The question was which of 13 crystals of three elements had a maximum zone-centre phonon frequency without LO shift of 1307.57 cm⁻¹, within 30.00 cm⁻¹. The maximum zone-centre phonon frequency without LO shift was calculated for one candidate at a time with AM05 in SIESTA.

Below, each candidate is listed with its mean nearest-neighbour distance, taken from earlier calculations.

\begin{tabular}{lrr}
\hline
candidate & structure & mean nearest-neighbour distance (Å) \\
\hline
CdSiBi2 & I-42d & 2.759 \\
CdGeN2 & R-3m & 1.883 \\
LaAl3Hg & I4mm & 2.738 \\
HfPtGe & half-Heusler & 2.646 \\
TiSiC2 & P6\_3mc & 1.936 \\
SiCO4 & F-43m & 1.412 \\
Y3InN & Pm-3m & 2.585 \\
AlIn2Sb3 & Imm2 & 2.729 \\
TiSnO4 & Cmmm & 1.984 \\
AgPbI3 & Cmcm & 3.086 \\
SnClF & P4/nmm & 2.675 \\
TiPtGe & half-Heusler & 2.567 \\
KMgBi & P4/nmm & 3.226 \\
\hline
\end{tabular}

Among crystals of three elements, a larger mean nearest-neighbour distance had mostly gone with a lower maximum zone-centre phonon frequency without LO shift in earlier results. The choice was guided by this.

First, KMgBi was taken, giving a maximum zone-centre phonon frequency without LO shift of 253.17 cm⁻¹. To raise the value, SiCO4 was calculated next, its mean nearest-neighbour distance being 1.412 Å and thus smaller. The result was 1288.28 cm⁻¹. As this crystal met the target of 1307.57 cm⁻¹, it was taken as the result of the search.